At which biaxial strain in the (001) plane does the mean nearest-neighbour distance of Si3Ge2C (Imm2) reach 2.0961 Å, within 0.0010 Å? I ran PBEsol calculations in GPAW 26.7.0 to find out. For this check, the available settings are 0, +1.5, +3 and +4.5 %, so the answer has to come from one of those.

Starting point 0 %, result 2.0777 Å. The value so far is too low. Since stretching a crystal usually moves its atoms apart, the next run goes to +1.5 %, which gives 2.0872 Å. Drawing a straight line through the last two results puts the target near +2.9 %. I ran the nearest setting, +3 %, and got 2.0967 Å. Good enough. The search ends here, after three runs in total.